So for AlGa3In2N6 (Pm), we're looking for the biaxial strain in the (001) plane where the density comes out at 5.734 g/cm³, within 0.010 g/cm³. The runs are PET-OMat-S, done in UPET. Runs are possible at -1.5, -0.75, 0, +0.75 and +1.5 %. That's the full list.

First run: 0 %. Result: 5.871 g/cm³. Right now we are too high. Here is the physics: stretching a crystal usually lowers its density. That points to +1.5 %. The result is 5.732 g/cm³. That does it. The value at +1.5 % is 5.732 g/cm³, within range of 5.734 g/cm³. Interpolated between the runs, the setting for exactly 5.734 g/cm³ is about +1.478 %.